### Tuning the uniaxial stress of LaCu3Pt2 (P6/mmm) by strain along [1-100] under uniaxial stress

At which strain along [1-100] under uniaxial stress does the uniaxial stress of LaCu3Pt2 (P6/mmm) come to 2.348 GPa? The tolerance is 0.200 GPa. Runs are done with PBEsol in VASP 6.6.1. The available settings are -1.6, -0.8, +0.8 and +1.6 %. No others can be run.

The search starts at -0.8 %, which gives -1.208 GPa.

Current value: too low. Since more stretching needs more tensile stress, the search moves toward +1.6 %. The run at +1.6 % gives 2.219 GPa. The value is within the tolerance. The target was 2.348 GPa. Runs made: two runs.